Searching crystals that contain nitrogen for a given effective electron mass

The aim is a crystal with an effective electron mass of 0.509 mₑ, within 0.020 mₑ, chosen from 13 crystals that contain nitrogen. Candidates are calculated one by one with HSE06 in the unnamed plane-wave code. Here is the band gap of each candidate, as found in earlier calculations.

\begin{tabular}{lrr}
\hline
candidate & structure & band gap (eV) \\
\hline
ZrCdN2 & P3m1 & 2.405 \\
Sc2Ga2InN5 & C2/m & 3.164 \\
Cu4SeC4S3N4 & R3m & 3.404 \\
ZnCN2 & R-3m & 3.473 \\
MgSn3C4N8 & R-3m & 1.375 \\
Si3Ge2SnN8 & Pm & 4.123 \\
Sc2TaN3O & Immm & 1.024 \\
CaHfN2 & I4\_1/amd & 1.077 \\
Mg3ZnC4N8 & R-3m & 3.905 \\
Ag2AsPN4 & I-4 & 2.717 \\
CdHgC2N4 & P-3m1 & 2.147 \\
Sc2Al2InN5 & C2/m & 3.018 \\
Ga3In2N5 & R3m & 1.291 \\
\hline
\end{tabular}

I rely on a pattern seen earlier for crystals that contain nitrogen: those with a larger band gap mostly show a larger effective electron mass.

Starting with Ga3In2N5, I get 0.134 mₑ.

That is too low, so I turn to a crystal with a larger band gap: Sc2Ga2InN5, at 3.164 eV. It gives 0.539 mₑ.

From a linear estimate based on the last two results, the target should lie near a band gap of 3.025 eV. The closest remaining candidate is Sc2Al2InN5 (3.018 eV). It gives 0.525 mₑ.

This is near enough to 0.509 mₑ, and I take this crystal as the one sought.